### Finding the biaxial strain in the (001) plane at which W2Se3S (Pmn2_1) reaches a target minimum direct gap

The question here is at which biaxial strain in the (001) plane the minimum direct gap of W2Se3S (Pmn2_1) reaches 1.094 eV, within 0.008 eV. Calculations with PBE+D3(BJ) in VASP are used to answer it. Only the settings -2.25, -1.5, -0.75 and 0 % were available for the runs.

With 0 % as the first setting, the result is 1.140 eV. A value that is too high at an end of the range leaves just one direction to go. So the search moves to −1.5 %. This run gives 1.038 eV. A straight line through the last two runs reaches the target at about −0.68 %. The nearest available setting is −0.75 %, and it gives 1.089 eV. Here the tolerance is met, and the search stops after three runs in total.